We look for the pressure at which CaCO3 (R-3c) has a volume per atom of 11.68 Å³ (to within 0.05 Å³), using r2SCAN in VASP 6.6.1. Runs can be performed at 0, 2.5, 5 and 7.5 GPa, but not at any intermediate setting.

The first calculation, at 7.5 GPa, yields 11.39 Å³. The result so far is too low. Since pressure lowers the volume per atom, we move to 5 GPa, which gives 11.67 Å³. This is within the tolerance, so the search ends here after two runs.